To find which of 11 crystals that contain caesium reaches a heat capacity at 300 K of 26.36 J/(K·mol of atoms) within 0.20 J/(K·mol of atoms), the candidates are calculated one by one with PBEsol in VASP. The table below lists the volume per atom of each candidate, taken from earlier calculations.

| candidate | structure | volume per atom (Å³) |
|---|---|---|
| Cs2PdC2 | P-3m1 | 28.36 |
| CsRb3Cl4 | Pm-3m | 36.79 |
| Cs2NaYF6 | Fm-3m | 18.20 |
| CsRb3I4 | Pm-3m | 50.71 |
| Cs2KLa3S6 | C2/m | 30.66 |
| CsBr | CsCl type | 38.30 |
| CsRb3F4 | Pm-3m | 23.32 |
| CsRb3Br4 | Pm-3m | 42.03 |
| Cs3RbPd2C4 | Cm | 27.76 |
| CsYS2 | R-3m | 27.99 |
| CsBiS2 | R-3m | 29.67 |

As earlier results for crystals that contain caesium show, those with a larger volume per atom tend to have a higher heat capacity at 300 K, which serves as a guide in choosing candidates.

With Cs2KLa3S6 as the first candidate, the result is 24.29 J/(K·mol of atoms). Since the value is too low, a crystal with a larger volume per atom is chosen next. This is CsRb3Br4, with 42.03 Å³, and it gives 26.17 J/(K·mol of atoms). With this result inside the tolerance, the search among crystals ends after two runs.